Which of 14 crystals that contain phosphorus has a formation energy of -0.864 eV/atom, within 0.030 eV/atom? I calculated the formation energy with SevenNet-l3i5 in SevenNet, one candidate at a time. For each candidate, the volume per atom is already known from earlier calculations. I collect these values in the following table.

```
candidate          volume per atom (Å³)
Sc2TlAs2P (P-6m2)                26.858
MgZnSi2P3N (P1)                  17.626
Al2Ga5InP8 (I-4)                 21.476
Co2AsP (Pmn2_1)                  12.400
Al3Ga3PN5 (P1)                   12.362
TaNb2VP4 (Cm)                    15.506
Al3As2PO12 (C2)                  14.262
Ta2AsP (Imm2)                    16.893
MgGeP2 (I-42d)                   22.581
YSc3AlInP6 (Pmm2)                19.517
AlGa2As2P (Cm)                   22.619
Ga3As2P (Imm2)                   22.648
Ag6AsPO8 (P23)                   14.755
Ta2NbWP4 (P3m1)                  15.672
```

For crystals that contain phosphorus, earlier results indicate that a larger volume per atom mostly goes with a higher formation energy, and I chose the candidates with this in mind.

A first run for Sc2TlAs2P gives -0.492 eV/atom.

The result lies above the target, so the next candidate was Ga3As2P, with a smaller volume per atom of 22.648 Å³. Its result is -0.375 eV/atom.

The rule of thumb failed for Ga3As2P, whose result moved away from the target. The volume per atom is not the only factor, so I went on with the search. Since the result is too high, the next candidate has a smaller volume per atom. I chose Ta2AsP (16.893 Å³), which gives -0.727 eV/atom.

The linear estimate from the last two results is a volume per atom of about 14.653 Å³. Among the remaining crystals, Ag6AsPO8 with 14.755 Å³ is nearest, and its result is -0.848 eV/atom.

I therefore take this crystal as the answer to the search, after four runs in total.